We ask at which pressure the Debye temperature of LuNiSb (half-Heusler) reaches 344.5 K, within 1.0 K, and answer with PBEsol calculations in VASP. Runs are available at 0, 2, 4 and 8 GPa and at no other setting.

At 0 GPa, the first calculation yields 318.2 K.

Because the first run sits at an extreme setting and falls short of the target, every remaining candidate lies on one side of it. The next run uses 4 GPa and yields 331.7 K.

The last two runs define a straight line that hits the target at about 7.8 GPa. We calculate at the nearest available setting, 8 GPa, which gives 344.2 K.

This is within the tolerance, so the search ends.